# Screening crystals that contain scandium for a target mean nearest-neighbour distance

Which of 12 crystals that contain scandium has a mean nearest-neighbour distance within 0.040 Å of 2.544 Å? Candidates are calculated one by one with LDA in SIESTA 5.4.2.

Known values of mean atomic mass for all candidates are listed here.

| candidate | structure | mean atomic mass (u) |
|---|---|---|
| ScAgSeS | Cc | 66 |
| Sc2ZrAs2S2 | Pmmm | 56 |
| Sc2GaN3 | Immm | 34 |
| Sc3AlB2N6 | Cm | 22 |
| Y3Sc2In3N8 | Cm | 51 |
| ScZr2Ru3P3 | Amm2 | 69 |
| ScGa2InO6 | R3 | 40 |
| ScAlN2 | P-3m1 | 25 |
| Sc2Bi2Te3 | R-3m | 127 |
| LiSc2Rh | Heusler | 50 |
| CuScO2 | P6_3/mmc | 35 |
| Y3Sc2Al3N8 | Cm | 34 |

For crystals that contain scandium, earlier results link a higher mean atomic mass with a larger mean nearest-neighbour distance in most cases. Candidates are picked on that basis. The search starts with CuScO2, which gives 1.877 Å. To bring the value up, ScZr2Ru3P3 is calculated next, with a higher mean atomic mass of 69 u. It yields 2.511 Å. The value falls inside the tolerance. This is the crystal the search was for.